Among 12 crystals of three elements, we search for one with a phonon-limited resistivity at 300 K of 29.93 μΩ cm, within 0.90 μΩ cm, calculating each candidate in turn with r2SCAN in the unnamed code. From earlier calculations, the Drude plasma energy of each candidate is known. The values are as follows.

| candidate | structure | Drude plasma energy (eV) |
|---|---|---|
| TiTaMo4 | Cmmm | 6.4 |
| InCu4Ag | F-43m | 7.1 |
| Lu2AlSi2 | Immm | 4.5 |
| Ti2AlC | R-3m | 3.8 |
| ZrHfC2 | P-6m2 | 4.0 |
| ZrHfN2 | R-3m | 7.9 |
| HfTaAl4 | F-43m | 4.3 |
| ZrRu2Si2 | I4/mmm | 5.1 |
| TiNiSi4 | R-3m | 3.3 |
| Y3Mg2Zn | P-3m1 | 3.6 |
| Al3Ni2Pt | P4/mmm | 6.8 |
| TiMoSi4 | C2/m | 4.8 |

Earlier data on crystals of three elements suggest that the Drude plasma energy and the phonon-limited resistivity at 300 K move apart: a higher Drude plasma energy mostly comes with a lower phonon-limited resistivity at 300 K. The choice of candidates follows this.

1. ZrHfC2 goes first, with a phonon-limited resistivity at 300 K of 16.35 μΩ cm.
2. That is too low, so we pick a crystal with a lower Drude plasma energy: TiNiSi4, with 3.3 eV. It gives 29.76 μΩ cm.

This is the crystal the search is after, found after two runs.